For AlNi (CsCl type), I'm looking for the strain along [111] under uniaxial stress that gives an electron mean free path at 300 K of 18.83 nm ± 0.08 nm, using PBEsol in the unnamed plane-wave code. The runs are limited to the following settings: -1.5, 0, +1.5 and +3 %.

Run 1 at +3 % comes out at 17.16 nm. First run: an extreme setting, and the value is too low. There is nothing further out in that direction, so the search moves the other way. +1.5 % gives 17.86 nm. A linear estimate gives about -0.6 %. The closest available setting is 0 %, with 18.12 nm. The last step went the right way but not far enough, so next is -1.5 %, further on. It gives 18.83 nm. That meets the target of 18.83 nm within the tolerance. The search is finished.